The task is to find the share of Si replaced by Cr that puts the density of states near the Fermi level of WSi2 (I4/mmm) at 0.295 states/eV per atom, with a tolerance of 0.010 states/eV per atom. We calculate with HSE06, using the unnamed code. Before these calculations, the structures had been relaxed with PBEsol. The available settings are 0, 5.56, 10 and 25 %. There are no runs at any other setting.

At 5.56 %, the result is 0.160 states/eV per atom.

That is too low, and one run does not tell us which way to go. So a second run at 25 %: it gives 0.293 states/eV per atom.

25 % gives 0.293 states/eV per atom, which meets the target of 0.295 states/eV per atom. That took two runs.